Search over thickness of a film with (111) faces for the wanted electron affinity of SrH2 (fluorite)

For SrH2 (fluorite), we are looking for the thickness of a film with (111) faces that gives an electron affinity of 2.345 eV within 0.030 eV. Each run is an HSE06@PBE calculation in GPAW. All geometries come from an earlier relaxation with PBE. For now, the set of settings we can run is limited to 6.8, 10.2, 13.5 and 16.9 Å.

Starting from 16.9 Å, we get 2.429 eV. A value that is too high from the very end of the range narrows things down to one side. Our next run therefore used 10.2 Å, and it returned 2.190 eV.

Between 10.2 Å and 16.9 Å the value crosses the target, so 13.5 Å was next. It gives 2.345 eV. That is within the tolerance, so the search ends here after three runs.

The table below lists every run described above, in the order in which it was done.

| thickness (Å) | electron affinity (eV) |
|---|---|
| 16.9 | 2.429 |
| 10.2 | 2.190 |
| 13.5 | 2.345 |